Here is how I looked for the pressure that brings the volume per atom of MgCO3 (R-3c) to 8.65 Å³, within 0.03 Å³. All runs used PET-MAD-S 1.6 in UPET. Keep in mind that the calculations can only be done at 0, 3, 6 and 9 GPa.

At 3 GPa, the first result was 9.05 Å³. With the current value too high, and given that pressure lowers the volume per atom, the sensible next step was 6 GPa. It produced 8.84 Å³. From a linear estimate through the last two runs, the target should be at about 8.7 GPa. At 9 GPa, the nearest available setting, the result was 8.66 Å³. That was close enough, so the search ended after three runs.